## Locating the pressure that yields a desired mean nearest-neighbour distance for Co2Cu4PdPt (P4mm)

At which pressure does the mean nearest-neighbour distance of Co2Cu4PdPt (P4mm) reach 2.49 Å, within 0.01 Å? We answer this with CHGNet 0.3.0 calculations in the chgnet package. Runs can be carried out only at 0, 5, 10 and 15 GPa, with no intermediate settings.

At 0 GPa, the initial calculation yields 2.54 Å. 5 GPa is chosen next because the value is too high and pressure usually brings the atoms closer together. This run gives 2.52 Å. Right direction, insufficient step: we continue to 10 GPa and obtain 2.49 Å. This lies within the tolerance, and the search ends after three runs.